## Screening crystals that contain copper by mean nearest-neighbour distance

Target: a mean nearest-neighbour distance of 2.57 Å, within 0.03 Å, among 11 crystals that contain copper. Candidates were calculated one by one with SevenNet-0 in SevenNet. The candidates with their known mean atomic mass:

```
candidate           mean atomic mass (u)
Co4Ni5Cu3 (Pmm2)                    60.0
MnCu2GeTe4 (I-42m)                  95.6
In2CuAg (P3m1)                     100.3
CuBiSe2 (R-3m)                     107.6
Cu5PdSn2 (Pm)                       82.7
SrScCu10 (P6/mmm)                   64.0
Zn4CuRu (P6/mmm)                    71.0
CuPb3Te2Se2 (Pm)                   137.3
CdCuW2O8 (P2)                       56.0
CuIr (WC type)                     127.9
ScGaCu2O4 (Imm2)                    38.2
```

Going by earlier results for crystals that contain copper, candidates with a higher mean atomic mass should mostly have a larger mean nearest-neighbour distance, so the choice is made on that basis.

The search starts with CdCuW2O8, giving 1.92 Å. Too low. A higher mean atomic mass should help, so CuIr (127.9 u) comes next, giving 2.65 Å. The value is too high, so the next candidate, CuBiSe2, has a lower mean atomic mass (107.6 u). It yields 2.78 Å. The rule of thumb fails for CuBiSe2, whose result moved away from the target. Clearly the mean atomic mass is not the whole story, and the search continues. Being above the target, this result points to a crystal with a lower mean atomic mass. Cu5PdSn2, whose mean atomic mass is 82.7 u, gives 2.66 Å. The last two results, taken on a straight line, point to a mean atomic mass near 64.0 u. Next is SrScCu10, closest at 64.0 u. It gives 2.56 Å. That identifies the crystal sought, and no further candidates are needed.